# Finding the pressure that gives CaCo2SnO6 (R32) the wanted mean nearest-neighbour distance

Calculations with CP2K at the LDA level are employed to determine the pressure at which the mean nearest-neighbour distance of CaCo2SnO6 (R32) equals 1.903 Å within 0.001 Å. Calculations are available only at 0, 3, 6 and 9 GPa, so the answer has to be drawn from these settings.

The search begins at 0 GPa, where the result is 1.925 Å. The result so far was too high, and since pressure usually brings the atoms closer together, the next run used 6 GPa, which gave 1.910 Å. Drawing a straight line through the last two points suggests roughly 8.8 GPa, so the run is made at the nearest setting, 9 GPa, which yields 1.903 Å. This value is within the tolerance of the target, so no further runs were needed, and the search was complete after three runs.